# Which of the crystals that contain zirconium has the formation energy we want?

Among 14 crystals that contain zirconium, which one has a formation energy of -0.786 eV/atom, within 0.050 eV/atom? I find out with PET-OMAD-S calculations in UPET, one crystal at a time. The table below lists the mean nearest-neighbour distance of each candidate, taken from earlier calculations.

| candidate | structure | mean nearest-neighbour distance (Å) |
|---|---|---|
| Zr5Al2C3 | R-3m | 2.42 |
| Zr5HfTi4Si6 | Amm2 | 2.68 |
| ZrSnSe4 | I-4 | 2.54 |
| ZrTi7N8 | P2/m | 2.10 |
| Zr4AsN3 | Pm-3m | 2.41 |
| ZrTaSi2 | Pmc2_1 | 2.54 |
| Zr3HfAlN3 | P-6m2 | 2.33 |
| ZrTi4N5 | I4/m | 2.09 |
| ZrSi4Ge5 | I-4m2 | 2.42 |
| ZrHf3N4 | P4/mmm | 2.23 |
| ScZr2C3 | I4/mmm | 2.32 |
| Zr2SnC | P6_3/mmc | 2.49 |
| ZrMoN2 | P-3m1 | 2.20 |
| ZrNbCN | P3m1 | 2.23 |

For crystals that contain zirconium, a larger mean nearest-neighbour distance has mostly gone with a higher formation energy in earlier results, and this guides my choice.

For ZrTi7N8, the first candidate, I get a formation energy of -1.942 eV/atom.

Too low. The next candidate should have a larger mean nearest-neighbour distance, so I pick Zr5Al2C3 (2.42 Å), which gives -0.774 eV/atom.

Zr5Al2C3 meets the target with -0.774 eV/atom, after two runs.